# Which biaxial strain in the (110) plane gives LaZn (CsCl type) the wanted mean nearest-neighbour distance

I looked for the biaxial strain in the (110) plane that brings the mean nearest-neighbour distance of LaZn (CsCl type) to 3.2405 Å, within 0.0020 Å, using PET-OMat-S in UPET and trying one setting after another. Bear in mind that the calculations can be set up at -1.5, -1, -0.5 and 0 % and at no other settings.

The first run, at 0 %, gave 3.2557 Å. Since the value was too high and stretching a crystal usually moves its atoms apart, the sensible next step was -1 %. It gave 3.2231 Å.

A linear estimate from the last two runs gives roughly -0.47 %, and since -0.5 % is the nearest available setting, I ran that and obtained 3.2394 Å. Since this lies within the tolerance, the search was complete after three runs.